At which pressure does the Drude plasma energy of Ag (P6_3/mmc) reach 9.00 eV, within 0.01 eV? We answer this with a series of PBEsol calculations in the unnamed plane-wave code. Runs were possible at 0, 2.5, 5 and 7.5 GPa and at no other settings, which limits the question to these points.

Starting at 0 GPa, the calculation returns 8.94 eV. With the first run at a limit of the range and its value too low, the search could move in one direction only. It turned next to 5 GPa, and the result was 9.07 eV. A linear estimate from the last two runs points to about 2.3 GPa, so we run at 2.5 GPa, the closest available setting, and obtain 9.01 eV. The value is therefore acceptable, and the search concludes after three runs in total.